The task is to find a crystal with a minimum optical phonon frequency of 52.27 cm⁻¹, within 3.00 cm⁻¹, among 13 crystals of space group R3m. Each candidate is calculated separately with PBEsol in the unnamed code. Earlier calculations give the mean nearest-neighbour distance of every candidate. These values are collected in the following table.

| candidate | mean nearest-neighbour distance (Å) |
|---|---|
| GaIn3P4 | 2.47 |
| AlIn4Sb5 | 2.77 |
| InCuSe2 | 2.45 |
| AlIn4Sb2P3 | 2.55 |
| Zn2TeS | 2.40 |
| Al2GaB2N5 | 1.70 |
| Hf2PC | 2.24 |
| GaIn4Sb5 | 2.77 |
| TaVWC2 | 2.10 |
| ZrSiC2 | 1.97 |
| WGeC2 | 1.99 |
| Cd2SbCl | 2.74 |
| Ga5SbAs3P | 2.44 |

Among crystals of space group R3m, a larger mean nearest-neighbour distance has in earlier results mostly gone together with a lower minimum optical phonon frequency. The search draws on this tendency. A first calculation for Cd2SbCl gives a minimum optical phonon frequency of 16.80 cm⁻¹. Too low a result points to a crystal with a smaller mean nearest-neighbour distance. The choice is Zn2TeS, with 2.40 Å. It yields 51.49 cm⁻¹. The result falls within the tolerance around the target. This crystal is therefore the one looked for, found after two runs.